Tuning the mean nearest-neighbour distance of LiSbS2 (Pmmm) through the pressure

Which pressure brings the mean nearest-neighbour distance of LiSbS2 (Pmmm) to 2.379 Å, within 0.006 Å? PBEsol calculations in VASP give the answer. We can run at 0, 2, 4 and 8 GPa only.

Starting at 2 GPa gives 2.410 Å.
Because pressure usually brings the atoms closer together, a value that is too high points to 4 GPa as the next setting. It gives 2.380 Å.
That is close enough to the target of 2.379 Å, and the search stops after two runs.